Computational screening of films with (0001) faces that contain oxygen by ionisation energy

Using VASP with PBE, ionisation energy is calculated candidate by candidate to find which of 13 films with (0001) faces that contain oxygen reaches 7.1 eV within 0.2 eV.

As a starting point, the table below gives the band gap of each candidate from earlier calculations.

| candidate | crystal structure | film | band gap (eV) |
|---|---|---|---|
| Cu6Ag2SO3(0001) | – | 12 Å, S at the surface | 0.92 |
| SnO2(0001) | P3_221 | 12.8 Å | 1.44 |
| Al2O3(0001) | R-3c | 8.8 Å | 4.68 |
| Tl6TeO6(0001) | R-3 | 7.5 Å | 1.82 |
| In2O3(0001) | R-3c | 4.9 Å | 1.14 |
| Gd2O3(0001) | P-3m1 | 6.0 Å | 2.88 |
| Sc2O3(0001) | R-3c | 9.4 Å | 4.14 |
| SiO2(0001) | P3_121 | 9.2 Å | 3.60 |
| Y2O3(0001) | R-3c | 10.1 Å | 2.30 |
| YAl2GaO6(0001) | – | 9 Å, Y at the surface | 1.14 |
| Cu3AgO2(0001) | – | 12 Å, O at the surface | 0.82 |
| La2O3(0001) | P-3m1 | 18.5 Å | 3.97 |
| MgGeO3(0001) | R-3 | 13.9 Å | 3.61 |

For films with (0001) faces that contain oxygen, earlier results show that a larger band gap mostly goes with a higher ionisation energy. This trend guides the choice of the next candidate.

1. First in line is SiO2(0001), with an ionisation energy of 8.4 eV.
2. A smaller band gap is needed, and Y2O3(0001) (2.30 eV) is calculated next, returning 3.5 eV.
3. Next is Gd2O3(0001), whose band gap of 2.88 eV is larger. Its result is 5.9 eV.

The search concluded without a match. Based on the results obtained and the rule guiding the selection, the desired crystal should have a band gap between 2.88 eV and 3.60 eV, yet none of the remaining untried candidates falls within this range. The closest computed value, 5.9 eV, was found for Gd2O3(0001).